**The biaxial strain in the (001) plane required for a set volume per atom in MgPb (Pmma)**

The task is to determine the biaxial strain in the (001) plane that brings the volume per atom of MgPb (Pmma) to 25.66 Å³, allowing a deviation of 0.04 Å³. Each run is a PBEsol calculation in VASP 6.6.1. Consider only -1.5, 0, +1.5 and +3 %, since runs at any other setting are not possible here.

The first run, at 0 %, gives 25.21 Å³.
The value so far is too low. Since stretching a crystal usually gives it more volume, the next setting is +1.5 %. It gives 25.67 Å³.
The value 25.67 Å³ at +1.5 % satisfies the condition. The search ends after two runs.
Interpolated between the runs, the setting for exactly 25.66 Å³ is about +1.47 %.